At which share of Zn replaced by Cd does the lattice parameter a of Mg3ZnO4 (R-3m) come to 3.020 Å, within 0.003 Å? We answer this with PBE calculations in VASP 6.6.1. The available settings are 0, 33.3, 66.7 and 100 %. No others can be used.

The search begins at 33.3 %. This gives 3.050 Å. The value lies above the target. The direction is not yet known. So we try 100 %, which gives 3.087 Å.

The last step went the wrong way. So the next run is at 0 %, on the other side. It gives 3.022 Å. The result is close enough to 3.020 Å. No further run is needed.

The runs are summarized in the following table. They appear in the order in which they were carried out.

```
share replaced (%),a (Å)
33.3,3.050
100,3.087
0,3.022
```